Goal of this workflow: among 10 crystals of space group C2/m that contain tungsten, find one whose formation energy is within 0.0100 eV/atom of −0.0529 eV/atom. The candidates are calculated one at a time in UPET 0.3.1 at the PET-OMat-S level.

Earlier calculations give the mean nearest-neighbour distance of all candidates, collected in the following table.

```
candidate  mean nearest-neighbour distance (Å)
W3MoSi8                                  2.608
NbW6                                     2.747
WP2                                      2.404
VW2Si6                                   2.588
Ti2W3                                    2.717
NbW2Si6                                  2.642
ZrW3N4                                   2.121
WMo6                                     2.737
W5Mo3N8                                  2.174
TaW2Si6                                  2.640
```

For crystals of space group C2/m that contain tungsten, earlier calculations suggest that mean nearest-neighbour distance and formation energy tend to rise together. The choice of the next candidate follows this trend.

To begin, we calculate WP2 and obtain −0.3708 eV/atom.

Since we fell short, the next choice is NbW6, with a larger mean nearest-neighbour distance of 2.747 Å. Its result is −0.0322 eV/atom.

A straight line through the last two results puts the target at a mean nearest-neighbour distance of about 2.726 Å. Of the candidates left, Ti2W3 comes nearest with 2.717 Å, and it gives −0.0483 eV/atom.

This is the crystal we were looking for, and the search ends here.